## Crystals of space group P4mm: a search by transverse speed of sound

Goal: a transverse speed of sound of 2.414 km/s, within 0.050 km/s. Candidates: 13 crystals of space group P4mm. Method: SevenNet-l3i5 in SevenNet, one candidate per run.

Each candidate has a known mean nearest-neighbour distance from earlier calculations. See the table.

| candidate | mean nearest-neighbour distance (Å) |
|---|---|
| SrTaNO2 | 2.1192 |
| CeYCu4Si2Ge2 | 2.5330 |
| Sr2ZrHfO6 | 2.1961 |
| ZnCuSn2O4 | 2.0752 |
| Mn3CoNiPt | 2.5430 |
| BaTaNO2 | 2.1569 |
| CaTaNO2 | 2.0534 |
| Sr2Li2SeSF2 | 2.5009 |
| Mn2AlInCd2Cu2 | 2.7187 |
| CdFeIrPb | 2.7883 |
| Mg2ZnCdO4 | 2.1078 |
| CoNiPtRu3 | 2.5748 |
| Al3NiIrRu | 2.5592 |

For crystals of space group P4mm, those with a larger mean nearest-neighbour distance mostly have a lower transverse speed of sound. This guides the choice.

The calculation for Al3NiIrRu comes first. It gives a transverse speed of sound of 2.567 km/s. Above the target. The next candidate, CoNiPtRu3, has a larger mean nearest-neighbour distance of 2.5748 Å. It gives 2.381 km/s. The result meets 2.414 km/s. This is the crystal we sought, found after two runs.